Which of 13 crystals of space group I4/mmm that contain molybdenum has a mean nearest-neighbour distance of 2.769 Å, within 0.010 Å? The mean nearest-neighbour distance is calculated for one candidate at a time, with r2SCAN in the unnamed code. The following table lists the candidates with their mean atomic mass, known beforehand.

```
candidate  mean atomic mass (u)
Nb7Mo                        93
TaMo2                       124
Al4CuMo                      45
Ti2MoN3                      39
MoGe2                        80
TiMoGe                       72
Ta2Mo3                      130
RuMo2                        98
Pt2Mo                       162
Ta3Mo2                      147
MoSn2                       111
MoSi2                        51
NbMo2                        95
```

Earlier results for crystals of space group I4/mmm that contain molybdenum show a trend. Those with a higher mean atomic mass mostly have a larger mean nearest-neighbour distance. We use this to guide the choice.

For NbMo2, the first candidate, the calculated mean nearest-neighbour distance is 2.748 Å.

This is too low, so the next candidate has a higher mean atomic mass: RuMo2, with 98 u. It gives 2.668 Å.

The result for RuMo2 went the wrong way. The mean atomic mass is clearly not the only factor. The search goes on. Since the value is too low, we move to a higher mean atomic mass. The candidate is TaMo2 (124 u), which gives 2.745 Å.

By a linear estimate, the target needs a mean atomic mass of about 132 u. Among the remaining crystals, Ta2Mo3 is closest at 130 u. Its result is 2.745 Å.

This is under the target. Next is Ta3Mo2, with a higher mean atomic mass of 147 u. The result is 2.767 Å.

The value fits the target within the tolerance. The search ends after five runs.